Matching a target Fermi velocity across crystals of space group P-6m2 that contain platinum

Which of 8 crystals of space group P-6m2 that contain platinum has a Fermi velocity of 3.506 ×10⁵ m/s, within 0.050 ×10⁵ m/s? We calculate the Fermi velocity one candidate at a time with PBE in VASP.

The table lists the mean atomic mass of each candidate, which is already known.

| candidate | mean atomic mass (u) |
|---|---|
| Ni3Pt | 92.8 |
| NiPtRu2 | 114.0 |
| CoCuPt2 | 128.2 |
| LaPtSb | 151.9 |
| NiCuPt2 | 128.1 |
| Ni2CuPt | 94.0 |
| FeNi2Pt | 92.1 |
| CdPt2Sn | 155.3 |

Among crystals of space group P-6m2 that contain platinum, a higher mean atomic mass mostly goes with a higher Fermi velocity, according to earlier results. This guides which candidate we try. First comes LaPtSb, with a result of 3.628 ×10⁵ m/s. Too high, so we pick CoCuPt2, with a lower mean atomic mass of 128.2 u, and get 3.536 ×10⁵ m/s. That makes this crystal the one we want, and we stop here.